My aim was to find the strain along [010] under uniaxial stress for which the maximum zone-centre phonon frequency without LO shift of Si3Ge2 (C2/m) comes to 525 cm⁻¹ with an accuracy of 1 cm⁻¹. I did this with Tersoff in LAMMPS 22 Jul 2025. My calculations are limited to the settings -3, -2, -1 and 0 %.

The first calculation was at −2 %, and the result was 531 cm⁻¹. The first result was too high. To see which direction would bring it down, I also calculated at −1 % and got 528 cm⁻¹. A straight line through the last two runs reaches the target at about 0.0 %. The nearest setting I could use was 0 %, and it gave 525 cm⁻¹. That is close enough to the target of 525 cm⁻¹, and the search ended after three runs.

For reference, the table gives each of these runs in the sequence I ran them.

\begin{tabular}{lr}
\hline
strain (\%) & max. phonon at Γ, no LO shift (cm⁻¹) \\
\hline
-2 & 531 \\
-1 & 528 \\
0 & 525 \\
\hline
\end{tabular}